Among 12 crystals of space group I4/mmm, we are looking for one with a maximum zone-centre phonon frequency without LO shift of 148 cm⁻¹, within 20 cm⁻¹. We compute the maximum zone-centre phonon frequency without LO shift for one crystal after another, using PET-OMAD-S in UPET 0.3.1. The table below lists the mean nearest-neighbour distance for each candidate, taken from earlier calculations.

| candidate | mean nearest-neighbour distance (Å) |
|---|---|
| CaNi2Ge2 | 2.492 |
| Ba2HfSe4 | 2.759 |
| Al4Pt | 2.735 |
| Zr2HfC3 | 2.315 |
| ZnSn4Te5 | 2.988 |
| HfPt2 | 2.767 |
| WSi2 | 2.593 |
| AlTc2 | 2.600 |
| MgPb2SeS2 | 2.721 |
| TlNi2S2 | 2.425 |
| LiAu2As2 | 2.693 |
| BaN2 | 1.709 |

Among crystals of space group I4/mmm, earlier results show that a larger mean nearest-neighbour distance mostly comes with a lower maximum zone-centre phonon frequency without LO shift. This guides which candidate we try next.

We start with CaNi2Ge2, and its maximum zone-centre phonon frequency without LO shift comes out as 260 cm⁻¹.

The result exceeds the target, so a larger mean nearest-neighbour distance is needed. WSi2 has 2.593 Å and gives 425 cm⁻¹.

That went the wrong way: WSi2 took us away from the target. The mean nearest-neighbour distance is only a rough guide. To bring the value down, HfPt2 (mean nearest-neighbour distance 2.767 Å, so larger) is tried: 155 cm⁻¹.

So this crystal is the one we wanted, and we are done.